### Search over pressure for the wanted lattice parameter a of KLiBi2O6 (R32)

The question for KLiBi2O6 (R32) is at which pressure its lattice parameter a reaches 5.6098 Å, within 0.0080 Å. We are answering it with PBEsol calculations in VASP. Only 0, 3, 6, 9 and 12 GPa are open to us as settings for the runs.

The first run, at 0 GPa, gives 5.7454 Å.

So far the result is too high. Since pressure usually shortens the lattice parameters, we moved to 3 GPa next, and that gave 5.6936 Å.

Drawing a straight line through the last two results puts the target near 7.9 GPa. We ran the closest available setting, 9 GPa, and got 5.6109 Å.

That is within the tolerance, so the search ends here after three runs.